Finding the pressure that gives HfMoN2 (P-6m2) a target Fermi velocity

For HfMoN2 (P-6m2), I need the pressure that brings the Fermi velocity to 2.425 ×10⁵ m/s, within 0.010 ×10⁵ m/s. The runs use PBEsol in Elk. All structures had been relaxed with r2SCAN first. I can only run the calculation at 0, 5, 10 and 15 GPa.

At 0 GPa the result is 2.358 ×10⁵ m/s.

I started at one end of the available settings and the value was too low. Every remaining setting lies on one side. With 5 GPa the value is 2.432 ×10⁵ m/s.

This result is within the tolerance, so no further runs are needed.